To find a crystal with an ionisation energy of 7.5 eV, within 0.2 eV, candidates from a set of 12 films that contain silicon are calculated one by one. The calculations use PBE in VASP. Earlier calculations give the mean nearest-neighbour distance for every candidate, as shown in the following table.

| candidate | crystal structure | film | mean nearest-neighbour distance (Å) |
|---|---|---|---|
| ZnSiP2(11-20) | P3m1 | 9.5 Å | 2.24 |
| Cd2SiO4(010) | Pbam | 9.7 Å | 1.93 |
| TiSiC2(11-20) | P3m1 | 6.5 Å | 1.87 |
| SnSiO4(100) | P2_1 | 4.6 Å | 1.70 |
| MgSiN2(100) | Pna2_1 | 5.3 Å | 1.75 |
| Si2SeO3(001) | – | 7 Å, Se at the surface | 1.70 |
| HfSiO4(110) | I4_1/amd | 7.0 Å | 1.73 |
| HfTiSi2C4(11-20) | P3m1 | 4.9 Å | 1.90 |
| Si3Pb2C5(100) | C2 | 15.0 Å | 1.93 |
| Sc2TiSiO7(010) | Cm | 8.8 Å | 1.78 |
| Si3GeSnC3(11-20) | P3m1 | 8.5 Å | 1.96 |
| ZrSiO4(001) | I4_1/a | 8.0 Å | 1.74 |

Among films that contain silicon, earlier results suggest that the ionisation energy mostly falls as the mean nearest-neighbour distance rises. The search uses this to choose the next candidate.

For the first candidate, TiSiC2(11-20), the calculation gives 4.2 eV. Too low, so the next choice is SnSiO4(100), whose mean nearest-neighbour distance is smaller (1.70 Å). The result is 8.0 eV. By a linear estimate from the last two results, the target corresponds to a mean nearest-neighbour distance near 1.72 Å. The closest remaining candidate is HfSiO4(110) (1.73 Å), which yields 7.8 eV. The last result is too high, so a crystal with a larger mean nearest-neighbour distance is next: MgSiN2(100), whose mean nearest-neighbour distance is 1.75 Å. It gives 4.8 eV. To bring the result up, the search picks a crystal with a smaller mean nearest-neighbour distance: ZrSiO4(001) (1.74 Å). It gives 7.4 eV. This crystal fits the search, and no further candidates are needed.